For GaAlSb2 (R3m), the aim is a volume per atom of 27.464 Å³, within 0.060 Å³, and the quantity to be varied is the biaxial strain in the (0001) plane. The calculations were carried out at the LDA level in VASP 6.6.1. Calculations are, however, available only at -3, -2, -1 and 0 %, so the answer must be drawn from these settings alone.

The calculation at 0 % returns 28.311 Å³.

−2 % is the setting taken next. The reasoning is straightforward: the value is at present too high, and stretching a crystal usually gives it more volume. At −2 % the calculation gives 27.495 Å³.

The result lies within the tolerance, so no further runs are needed.